### Matching a target maximum zone-centre phonon frequency without LO shift among crystals of three elements

The aim is to find, among 12 crystals of three elements, a crystal with a maximum zone-centre phonon frequency without LO shift of 363 cm⁻¹ within 10 cm⁻¹. Candidates are calculated one after another with PET-OMat-S in UPET. Each candidate is listed here with its mean atomic mass, which needs no new calculation.

\begin{tabular}{lrr}
\hline
candidate & structure & mean atomic mass (u) \\
\hline
NaBiTe2 & P4/mmm & 121.8 \\
Ge2Sn3Pb & Imm2 & 118.1 \\
Al5Co2Pt3 & C2/m & 83.8 \\
Zr6GaSn & P-6m2 & 92.0 \\
LaNi3Pb2 & P6/mmm & 121.6 \\
Zr2MoN3 & P-3m1 & 53.4 \\
ZnAl4Pd & I422 & 46.6 \\
Mn9Ni2Pt & P4/mmm & 67.2 \\
Ni2RuSi6 & I4/mmm & 43.0 \\
NbSi4C5 & I-4m2 & 26.5 \\
Al2Ni5Cu & I4/mmm & 51.4 \\
TaFe6Si6 & P6/mmm & 52.7 \\
\hline
\end{tabular}

For crystals of three elements, earlier results suggest that the mean atomic mass and the maximum zone-centre phonon frequency without LO shift tend to move in opposite directions. Candidates with a higher mean atomic mass are therefore expected to have a lower maximum zone-centre phonon frequency without LO shift.

First in line is Mn9Ni2Pt, with a calculated value of 253 cm⁻¹. To bring the value up, the search moves to a lower mean atomic mass. With 46.6 u, ZnAl4Pd is chosen, and it gives 300 cm⁻¹. The result lies below the target. The next candidate therefore has a lower mean atomic mass: Ni2RuSi6, at 43.0 u, which gives 365 cm⁻¹. This crystal is the one that was looked for, and the search ends here.